A crystal with a work function of 4.850 eV within 0.050 eV is sought among 13 films with (110) faces. The calculations, performed one candidate at a time, employ PBEsol in GPAW.

The following table gives the mean nearest-neighbour distance of the candidates, taken from previous calculations.

```
candidate       crystal structure                     film  mean nearest-neighbour distance (Å)
Ti5Al3Si2(110)                  –  10 Å, Si at the surface                               2.7316
AlFeCo2(110)              Heusler                    4.0 Å                               2.3571
TiCo(110)               CsCl type                   12.5 Å                               2.4865
ZrWTe8(110)                  P422                   13.7 Å                               2.8030
FeCo(110)                       –  10 Å, Fe at the surface                               2.3925
TaC(110)              zinc blende                    5.1 Å                               2.0296
CoCu3(110)                   Pmmm                    6.1 Å                               2.4332
Ti5Al3Cu2(110)                  –  10 Å, Cu at the surface                               2.6570
NaBi(110)                       –  12 Å, Na at the surface                               3.3306
Ti2AlMo(110)              Heusler                    4.4 Å                               2.5777
ScNbGa2(110)               P4/mmm                    6.1 Å                               2.8200
Hf2Pd(110)                 I4/mmm                    9.2 Å                               2.7597
FeCoPd(110)                  I4mm                    3.9 Å                               2.3562
```

Earlier results for films with (110) faces show that those with a larger mean nearest-neighbour distance mostly have a smaller work function. This tendency guides the choice of candidates.

The initial candidate, ScNbGa2(110), returns a work function of 3.908 eV. With the result too low, FeCoPd(110) is selected for its smaller mean nearest-neighbour distance (2.3562 Å). Its calculated value is 4.839 eV. Accordingly, this is the crystal in question, and the search ends here.